Using HSE06 in the unnamed code, we calculate the band gap of one candidate at a time, looking among 10 crystals that contain indium for one that gives 0.66 eV within 0.06 eV. Before these calculations, the crystal structures had been relaxed with a different method, r2SCAN. The table below gives the mean atomic mass of each candidate, which we know beforehand.

\begin{tabular}{lrr}
\hline
candidate & structure & mean atomic mass (u) \\
\hline
InNiSb & half-Heusler & 98.42 \\
AgInTe2 & R3m & 119.47 \\
InN & WC type & 64.41 \\
AlIn2AsP2 & P3m1 & 65.58 \\
La2Sc2Ga2InN7 & Imm2 & 51.43 \\
InN & wurtzite & 64.41 \\
Al3InSbAs3 & Cm & 67.79 \\
Ga2InSb2P & P3m1 & 88.13 \\
In3As2P & Pmm2 & 87.55 \\
Ga2InAs2P & P3m1 & 72.51 \\
\hline
\end{tabular}

When we look at earlier results for crystals that contain indium, a higher mean atomic mass tends to go with a smaller band gap. That gives us a sensible way to choose.

First up is Al3InSbAs3, for which we obtain 1.50 eV. Too high. The next candidate should have a higher mean atomic mass, so we take Ga2InSb2P, at 88.13 u, and get 0.00 eV. A linear estimate from the last two results suggests a mean atomic mass of about 79.18 u. Among the crystals still left, Ga2InAs2P is nearest, at 72.51 u. Its result is 0.84 eV. To bring the value down toward the target, we try In3As2P, with a higher mean atomic mass of 87.55 u. The result is 0.66 eV. This is within the tolerance of the target, so this crystal is the one we were looking for.